### A search of crystals of four elements for a prescribed volume per atom

Among 12 crystals of four elements, we seek a crystal whose volume per atom equals 16.259 Å³ to within 0.400 Å³. Candidates are calculated one after the other with PBEsol, using the unnamed plane-wave code.

The following table lists the candidates together with the mean atomic mass of each, already known.

| candidate | structure | mean atomic mass (u) |
|---|---|---|
| AlIn2PN2 | Pm | 53 |
| Ba2SrTi3O9 | Pm | 43 |
| Zn4Cd3SnO8 | Cm | 53 |
| ZrTi2Pb3O9 | Cmmm | 64 |
| K2TiWO6 | Amm2 | 41 |
| Y3Sc4InN8 | Pmmm | 42 |
| KLaTi2O6 | I-42m | 37 |
| AlGaCu2Se4 | I-4 | 67 |
| Ba3ZrTi2O9 | P4/mmm | 50 |
| Ti12GaIn2Sn | P-6m2 | 62 |
| Ca2CrHgS4 | P4/mmm | 58 |
| MgBe4Se4S | Imm2 | 41 |

The selection relies on a trend found earlier for crystals of four elements: a higher mean atomic mass mostly accompanies a larger volume per atom.

Starting with Ca2CrHgS4, one obtains 25.512 Å³.

The result exceeds the target. The next candidate is therefore KLaTi2O6, whose mean atomic mass is lower at 37 u. Its result is 11.703 Å³.

A straight line through the last two results places the target at a mean atomic mass of about 44 u. Of the remaining candidates, Ba2SrTi3O9 comes nearest (43 u), and it gives 12.379 Å³.

Being below the target, the result points to a crystal with a higher mean atomic mass. For AlIn2PN2, with 53 u, the calculation gives 16.347 Å³.

This is the crystal that was looked for, and the search stops here.